The aim is the strain along [001] under uniaxial stress that brings the volume per atom of CaTiO3 (Pnma) to 11.261 Å³, within 0.005 Å³. Calculations with rigid-ion Morse in LAMMPS answer this. The accessible settings are limited to -1, -0.5, 0, +0.5 and +1 %.

The first run, at 0 %, gives 11.235 Å³.

+0.5 % is chosen next because the value is too low and stretching a crystal usually gives it more volume. It gives 11.262 Å³.

The result matches the target of 11.261 Å³ within tolerance, and no further runs are needed.

By interpolation, the value would be exactly 11.261 Å³ at about +0.481 %.